The question here is which biaxial strain in the (0001) plane brings the mean nearest-neighbour distance of GaIn2P3 (P3m1) to 2.4742 Å within 0.0020 Å, and we address it with PBE in VASP. Runs were possible at -1, 0, +1 and +2 % and at no other settings, which limits the question to these points.

A first calculation at 0 % gives 2.4789 Å.
The value so far was too high. Because stretching a crystal usually moves its atoms apart, the next run used −1 %, which gave 2.4684 Å.
The target of 2.4742 Å falls between the results for −1 % and 0 %, and since no setting lies between these two, the search stops here without success. Of the pair, 0 % comes closest, at 2.4789 Å. A linear estimate between the two gives about −0.4 %.